## Setting the in-plane stress of ScAs (rock salt) by adjusting the biaxial strain in the (001) plane

The aim is to find the biaxial strain in the (001) plane giving ScAs (rock salt) an in-plane stress of −4.43 GPa, accurate to 0.40 GPa. Each run is a PET-OMat-S calculation in UPET 0.3.1. The set of possible runs is fixed: -2, -1, +1 and +2 %.

The first run, at −1 %, gives −2.18 GPa. So far the result is too high, and we know that more stretching needs more tensile stress. That points to −2 % as the next setting. It gives −4.67 GPa. The result lies within the tolerance, which ends the search after two runs.